## Searching crystals of space group R32 for a target elastic constant C44

The question is which of 11 crystals of space group R32 comes within 6 GPa of an elastic constant C44 of 197 GPa. Calculations with HSE06 in the unnamed plane-wave code check one candidate at a time.

Earlier calculations supply the mean nearest-neighbour distances listed here for all candidates.

| candidate | mean nearest-neighbour distance (Å) |
|---|---|
| VMo2N3 | 2.11 |
| Al2Ru3Mo3 | 2.48 |
| Al5Mo | 2.71 |
| TaNb2N3 | 2.21 |
| TaMo2N3 | 2.18 |
| Al2W3Mo3 | 2.54 |
| VW2N3 | 2.12 |
| TaV2N3 | 2.09 |
| Pd3Se2 | 2.53 |
| TaW2N3 | 2.19 |
| Ta2VN3 | 2.16 |

Earlier results for crystals of space group R32 show a trend: as the mean nearest-neighbour distance grows, the elastic constant C44 mostly falls. This trend steers the choice of the next candidate. For TaMo2N3, the first candidate, the calculation gives 175 GPa. Since the value is too low, we choose VW2N3, whose mean nearest-neighbour distance is smaller at 2.12 Å. Its result is 199 GPa. That is within the tolerance, so this crystal is the one sought. The search stops here.